We search 13 crystals of space group P4/m for one with an elastic constant C33 of 296.35 GPa, within 7.00 GPa. One candidate at a time is calculated with MACE-MPA-0 in MACE.

The following table gives the formation energy of the candidates, taken from earlier calculations.

```
candidate  formation energy (eV/atom)
HfCd2SnO6                      -2.029
Sr2ZrHfO6                      -3.464
Sr2NbSnO6                      -2.632
Sr2ZrPbO6                      -2.610
Fe5Rh4Ir                       -0.023
CaHfB4C4                       -0.296
Fe5NiRh4                       -0.027
Na2TaNbO6                      -2.690
LaNdB4C4                       -0.485
CaTaB4C4                       -0.068
Sr2ZrNbO6                      -3.130
ReWS6                          -0.054
Sr2ZrSnO6                      -2.877
```

The choice is guided by earlier results for crystals of space group P4/m. In these, the crystals with a higher formation energy mostly have a lower elastic constant C33.

First, ReWS6 is calculated. The result is an elastic constant C33 of 221.04 GPa. The result is below the target. The next choice is a crystal with a lower formation energy: Sr2ZrPbO6, at -2.610 eV/atom. It gives 267.87 GPa. This is too low, so the next candidate should have a lower formation energy. We take Sr2ZrNbO6, whose formation energy is -3.130 eV/atom. It gives 321.36 GPa. Linear estimate: a formation energy of about -2.887 eV/atom. Nearest candidate left: Sr2ZrSnO6, with -2.877 eV/atom. Result: 292.75 GPa. This matches the target of 296.35 GPa within the tolerance, so this crystal is the one we are looking for.